We seek, among 16 crystals that contain nitrogen, a crystal with a density of 6.12 g/cm³ to within 0.20 g/cm³. Each candidate is calculated in turn with PBEsol, using the unnamed plane-wave code.

The table below lists the mean atomic mass, already known, for each of the candidates.

| candidate | structure | mean atomic mass (u) |
|---|---|---|
| HfTi2NbN4 | P4/mmm | 53 |
| Si2GeSn3N8 | Pm | 43 |
| B3SbAsN | P3m1 | 41 |
| TiNbN | P3m1 | 52 |
| AlGa3As2N2 | Cm | 52 |
| TiNb2N3 | Cmcm | 46 |
| AlGa3P2N2 | P3m1 | 41 |
| RuMoN2 | P3m1 | 56 |
| Ge2SnN4 | I-42d | 46 |
| ZnAlSeN | R3m | 46 |
| NaScZn4N4 | P2/m | 39 |
| V6CN2 | P-31m | 38 |
| Ga6PN5 | P3m1 | 43 |
| Hf2InN | P6_3/mmc | 121 |
| Ti8Mo4CN3 | P-3m1 | 51 |
| ZrHf2Ti2N5 | C2/m | 61 |

Among crystals that contain nitrogen, a higher mean atomic mass has mostly gone together with a higher density in earlier results. The search makes use of this tendency.

1. Taking HfTi2NbN4 as the first candidate, we obtain a density of 8.58 g/cm³.
2. As the last result is too high, we move to V6CN2, whose mean atomic mass is lower at 38 u, and obtain 6.18 g/cm³.

At 6.18 g/cm³, the result for V6CN2 falls within the tolerance, and no further candidates need to be calculated.